### Looking for the biaxial strain in the (0001) plane that gives Al4Se3S (P3m1) the wanted volume per atom

We want the volume per atom of Al4Se3S (P3m1) at 24.38 Å³, within 0.10 Å³, and need the biaxial strain in the (0001) plane that gets us there. Method: PBE+D3(BJ), program: VASP. The available settings are limited to -1.5, 0, +1.5 and +3 %, and the answer must be sought among these.

Starting point 0 %, result 23.68 Å³. With the value too low and knowing that stretching a crystal usually gives it more volume, we step over to +1.5 %. That run gives 24.19 Å³. That moved toward the target but fell short, so a run further on at +3 % gives 24.70 Å³. The target of 24.38 Å³ falls between the results for +1.5 % and +3 %, two neighbouring settings, but neither is within the tolerance. The closest is +1.5 %, at 24.19 Å³. A straight line between the two results reaches 24.38 Å³ at about +2.1 %.

Below is the full list of runs described above, kept in run order.

```
strain (%)  volume per atom (Å³)
0                          23.68
1.5                        24.19
3                          24.70
```